A target mean nearest-neighbour distance among crystals that contain magnesium

This section describes a search over 11 crystals that contain magnesium. The target is a mean nearest-neighbour distance of 2.299 Å, with a tolerance of 0.030 Å, and each mean nearest-neighbour distance is computed with HSE06 in VASP 6.6.1, one candidate at a time.

For every candidate we already know the mean atomic mass, as listed below.

```
candidate	mean atomic mass (u)
MgBe2P2 (P-3m1)	20.86
Mg2GeO4 (I-42d)	26.46
MgHgS2 (P3m1)	72.25
MgHgSe2 (I-42d)	95.71
MgZnO2 (P4/nmm)	30.42
MgSnAs2 (I-42d)	73.21
MgGeAsP (I2_12_12_1)	50.71
MgZrInIr (F-43m)	105.64
NaMg4As2P (P4/mmm)	37.63
MgCdS2 (P-4m2)	50.21
MgWN2 (P6_3/mmc)	59.04
```

For crystals that contain magnesium, earlier calculations show that the mean nearest-neighbour distance is mostly larger where the mean atomic mass is higher. We made use of this trend when choosing candidates.

For MgCdS2, the first candidate, the calculated mean nearest-neighbour distance is 2.477 Å.

Too high, so we move to a lower mean atomic mass. The candidate NaMg4As2P has 37.63 u and gives 2.738 Å.

Here the result for NaMg4As2P went against the trend in mean atomic mass, moving away from the target. We take this into account and continue. Since the value is too high, the next choice is MgBe2P2, with a lower mean atomic mass of 20.86 u. Its result is 2.292 Å.

This is the crystal we were looking for, so the search ends here.